A wanted band gap for HfSiC2 (P3m1), reached by changing the strain along [1-100] under uniaxial stress

This search looks for the strain along [1-100] under uniaxial stress that gives HfSiC2 (P3m1) a band gap of 1.19 eV, within 0.02 eV. All runs use PBEsol in GPAW. Calculations can be done for 0, +1, +2 and +3 % and for no other settings.

Starting point: 0 %. Result: 1.15 eV. An extreme setting was used for the first run. The value it gave was too low. The search can only move one way from there. +2 % came next. It gave 1.34 eV. Since the target is between the values at 0 % and +2 %, the run goes to +1 %. It gives 1.24 eV. No setting reaches the target of 1.19 eV. The neighbouring settings 0 % and +1 % give results on either side of it. Neither result is within the tolerance. The closer one is 0 %, with 1.15 eV. A straight line between the two results reaches the target at about +0.4 %.